The aim is to find, among 12 crystals of four elements, one with a minimum direct gap of 2.887 eV to within 0.200 eV. Each candidate was calculated in turn with HSEsol in VASP. Before the calculations, the structures were relaxed using r2SCAN. The table lists the known mean atomic mass of every candidate.

```
candidate    structure  mean atomic mass (u)
Zn3CdHgS5          R3m                 66.94
LiGeBO4            I-4                 22.05
MgAg2SnS4        I-42m                 60.87
Ga2In4As3P3       P3m1                 76.37
NaYSn2O6        P4/mmm                 44.53
K2CuSbCl6        Fm-3m                 47.62
Sr2ZrPbO6        Fm-3m                 56.97
CaCdBiF         P4/nmm                 95.12
NaLaZr2O6         Amm2                 44.03
TiSnPb2O6       P4/mmm                 67.70
Y2ScIn3N6           C2                 54.27
Sc3AlInN5           Cm                 34.67
```

For crystals of four elements, earlier results show that a higher mean atomic mass mostly goes with a smaller minimum direct gap. The choice of candidate follows this. The first candidate is Zn3CdHgS5, with a minimum direct gap of 1.660 eV. The result is below the target, so we moved to Y2ScIn3N6, whose mean atomic mass is lower at 54.27 u. It gives 2.340 eV. The last two results, taken on a straight line, point to a mean atomic mass near 44.08 u. Next is NaLaZr2O6, closest at 44.03 u. It gives 5.229 eV. Above the target, hence a higher mean atomic mass: K2CuSbCl6, with 47.62 u, gives 2.904 eV. That identifies the crystal sought, and no further candidates are needed.